The target is a degree of spin polarisation near the Fermi level of 83.6 %, within 3.0 %. The candidates are 13 crystals of three elements. Each run uses PBE+D3(BJ) in the unnamed plane-wave code on one candidate.

The mean atomic mass is known for all candidates. The table lists it.

```
candidate,structure,mean atomic mass (u)
NbReS4,P-6m2,67.9
ScVBr6,P-31m,71.9
ZrVS4,P2/m,45.1
ScVCl6,P-31m,38.6
VWSe4,P-6m2,91.8
V2Se3S,P3m1,61.8
VBrO,Pmmn,48.9
LaTbTe6,Amm2,132.9
ZrVS4,P-6m2,45.1
FeCoO4,P2/m,29.8
LaNdTe6,Amm2,131.1
CoNiO4,P2/m,30.3
TiReS4,P-6m2,60.4
```

Within crystals of three elements, the degree of spin polarisation near the Fermi level is mostly lower where the mean atomic mass is higher. This rule from earlier results directs the search. NbReS4 is calculated first. It gives 10.5 %. Too low a value calls for a lower mean atomic mass. The next candidate is FeCoO4, at 29.8 u. The result is 85.6 %. The result matches the target of 83.6 % within the tolerance. The search ends with this crystal.